## A search among crystals of four elements for a target longitudinal speed of sound

The aim is to identify which of 11 crystals of four elements has a longitudinal speed of sound of 6.8 km/s, to within 0.1 km/s. The longitudinal speed of sound is calculated with PBEsol in VASP, one candidate at a time. The following table lists the volume per atom of the candidates, taken from earlier calculations.

| candidate | structure | volume per atom (Å³) |
|---|---|---|
| ZnCd4Se2S3 | Imm2 | 24.8 |
| Cd2Si2Sb3As | C2 | 28.2 |
| Mg2HfSiAs4 | I-4 | 25.4 |
| MgZnCdO3 | Cm | 13.2 |
| HfGeSn2O8 | Pmmm | 11.6 |
| MgCd3Te2S2 | R3m | 28.9 |
| Zn2Hg2TeS3 | P3m1 | 24.2 |
| Sc2AlGaN4 | P4/mmm | 10.2 |
| BaSbPO2 | P4/mmm | 18.2 |
| SnPb3Te3Se | P4/mmm | 31.6 |
| RbKWCl6 | F-43m | 25.9 |

For crystals of four elements, previous results suggest that the volume per atom and the longitudinal speed of sound tend to move in opposite directions: those with a larger volume per atom mostly have a lower longitudinal speed of sound. This serves as a guide in the present search. Starting with SnPb3Te3Se, the calculated longitudinal speed of sound is 3.3 km/s. This value is too low, so a crystal with a smaller volume per atom is considered next: MgZnCdO3, whose volume per atom is 13.2 Å³. It gives 5.6 km/s. To raise the result, a candidate with a smaller volume per atom is selected, namely Sc2AlGaN4 (10.2 Å³). It yields 9.3 km/s. A straight line through the last two results places the target at a volume per atom of about 12.2 Å³. Of the remaining candidates, HfGeSn2O8 comes nearest, with 11.6 Å³, and it gives 6.7 km/s. This crystal is therefore the one that was sought, and the search ends after four runs.